This section traces a search for the share of Br replaced by Cl at which the lattice parameter c of CsAg2Br3 (Cmcm) equals 5.791 Å, within 0.005 Å, based on r2SCAN calculations performed in VASP 6.6.1. Calculations are available only at the following settings: 0, 33.3, 66.7, 83.3 and 100 %.

We begin at 83.3 %, where the calculation yields 5.742 Å. That falls short of the target. To learn which way the value moves, a second run is made at 100 %, yielding 5.716 Å. A linear estimate from the last two results places the target near 52 %. We therefore run at 66.7 %, the closest available setting, and obtain 5.771 Å.

The last step went in the right direction but not far enough, so the next run goes further, to 0 %. It gives 5.817 Å. Fitting a straight line to the last two results gives an estimate of about 38 %. The nearest available choice is 33.3 %, where the calculation returns 5.793 Å. That result is close enough to the target, so no further runs are needed. In total the search took five runs.